# Crystals that contain nitrogen: search by band gap

Among 14 crystals that contain nitrogen, one with a band gap of 4.4 eV (tolerance 0.2 eV) is wanted. Candidates are calculated singly with G0W0@PBE in VASP. Before these calculations, all structures had been relaxed with PBE.

The mean atomic mass is available for each candidate beforehand:

```
candidate,structure,mean atomic mass (u)
Li6Br3N,Fm-3m,30
Sc3AlN4,Cmmm,27
AlN,NiAs type,20
GaAlN2,P-4m2,31
AlN,wurtzite,20
InAlN2,Cm,42
Mg4HfN4,P-43m,37
GaAlN2,I-42d,31
GaN,NiAs type,42
InAlN2,Pmn2_1,42
ScAlIn2N4,Cm,45
Sc2AlN3,P-3m1,26
ScAl3N4,P-43m,23
AlGa2P2N,Imm2,40
```

The choice of candidate follows a trend seen in earlier results for crystals that contain nitrogen: a higher mean atomic mass mostly comes with a smaller band gap.

For ScAlIn2N4, the first candidate, the calculated band gap is 1.8 eV. The value falls short. GaAlN2 (P-4m2), with a lower mean atomic mass of 31 u, is tried next and gives 4.1 eV. Joining the last two results by a straight line gives a mean atomic mass of about 29 u. Li6Br3N, with 30 u, is nearest among those left and yields 3.6 eV. The result for Li6Br3N moved away from the target, against the rule of thumb, so the mean atomic mass is not all that counts. Since the value is too low, we choose Sc2AlN3, whose mean atomic mass is lower at 26 u. The result is 1.4 eV. For Sc2AlN3, the result moved the wrong way. The mean atomic mass is evidently not the only factor. Since the value is too low, we choose AlN (NiAs type), whose mean atomic mass is lower at 20 u. The result is 6.2 eV. From a linear estimate, the target lies at a mean atomic mass of about 22 u. Among the candidates left, ScAl3N4 is closest with 23 u, giving 4.4 eV. It is the crystal that was looked for, found after six runs.